**The pressure at which InAlN2 (P3m1) attains a given mean nearest-neighbour distance**

The question is at which pressure the mean nearest-neighbour distance of InAlN2 (P3m1) reaches 1.9601 Å, within 0.0010 Å. Calculations with PBE in GPAW answer it. No settings other than 0, 1.5, 3, 4.5 and 6 GPa were accessible to the calculations.

The search starts at 0 GPa, which gives 1.9692 Å.

The value so far is too high. Since pressure usually brings the atoms closer together, the next setting is 3 GPa, which gives 1.9577 Å.

The results at 0 GPa and 3 GPa bracket the target. A run at 1.5 GPa, between the two, gives 1.9633 Å.

The search ends without a match. The settings 1.5 GPa and 3 GPa are neighbours whose results bracket the target of 1.9601 Å, though both miss the tolerance. The closest result is that of 3 GPa, at 1.9577 Å, and a linear estimate puts the target at about 2.4 GPa.